We want to find the shear strain between [001] and [010] that brings the mean nearest-neighbour distance of NiCu (C2/m) to 2.4734 Å, within 0.0006 Å. The mean nearest-neighbour distance is calculated with MACE-MPA-0, using MACE. The available settings are limited to 0, +1.2, +2.4 and +3.6 %, and no runs are possible between or beyond them.

We start at 0 %, which gives 2.4845 Å. The starting setting sat at the edge of what is available, and the value it produced is too high. That leaves only settings on one side. Running +1.2 % next gives 2.4829 Å. Going the same way, further than before, the run at +2.4 % gives 2.4812 Å. The value approached the target without reaching it, so the next run moves on to +3.6 %. It gives 2.4735 Å. This is within the tolerance, so the search ends here after four runs.